# Search of crystals of three elements for a wanted longitudinal speed of sound

A crystal with a longitudinal speed of sound of 5.449 km/s, within 0.200 km/s, was sought among 14 crystals of three elements. The longitudinal speed of sound was calculated for one candidate after another with PET-OMAD-S in UPET. Earlier calculations have already provided the mean nearest-neighbour distance of every candidate. These values are listed here:

```json
[
  {"candidate": "LiNiH2", "structure": "P4/mmm", "mean nearest-neighbour distance (Å)": 1.80},
  {"candidate": "Hf3CN2", "structure": "C2/m", "mean nearest-neighbour distance (Å)": 2.25},
  {"candidate": "Ga2SbP", "structure": "P-4m2", "mean nearest-neighbour distance (Å)": 2.46},
  {"candidate": "RbAg2I3", "structure": "Cmcm", "mean nearest-neighbour distance (Å)": 2.97},
  {"candidate": "K2HF", "structure": "P4/mmm", "mean nearest-neighbour distance (Å)": 2.70},
  {"candidate": "Ti4Al3Ga", "structure": "Cmmm", "mean nearest-neighbour distance (Å)": 2.78},
  {"candidate": "BaSrO2", "structure": "P-3m1", "mean nearest-neighbour distance (Å)": 2.63},
  {"candidate": "Ba3CdO4", "structure": "Pm-3m", "mean nearest-neighbour distance (Å)": 2.68},
  {"candidate": "CaGe2Sn", "structure": "P4/mmm", "mean nearest-neighbour distance (Å)": 3.09},
  {"candidate": "AlIn5P6", "structure": "P-4m2", "mean nearest-neighbour distance (Å)": 2.50},
  {"candidate": "GaIn3Sb4", "structure": "R3m", "mean nearest-neighbour distance (Å)": 2.75},
  {"candidate": "SiGeO4", "structure": "I4_1md", "mean nearest-neighbour distance (Å)": 1.79},
  {"candidate": "ScTiN2", "structure": "P4/mmm", "mean nearest-neighbour distance (Å)": 2.16},
  {"candidate": "Hf3CN2", "structure": "P6_322", "mean nearest-neighbour distance (Å)": 2.27}
]
```

Among crystals of three elements, earlier results indicate that the longitudinal speed of sound is mostly lower where the mean nearest-neighbour distance is larger. This served as a guide in the search.

A value of 3.523 km/s was obtained for GaIn3Sb4, the first candidate. Too low a result was obtained, and the next candidate, Ga2SbP, was picked for its smaller mean nearest-neighbour distance of 2.46 Å. Its result is 4.595 km/s. The last two results, joined by a straight line, reach the target at a mean nearest-neighbour distance of about 2.23 Å. The candidate nearest to this, Hf3CN2 (C2/m) (2.25 Å), gave 5.893 km/s. A straight line through the last two results puts the target at a mean nearest-neighbour distance of about 2.32 Å. Of the candidates left, Hf3CN2 (P6_322) comes nearest (2.27 Å), and it gave 5.546 km/s. The tolerance is met, so this is the crystal that was being looked for.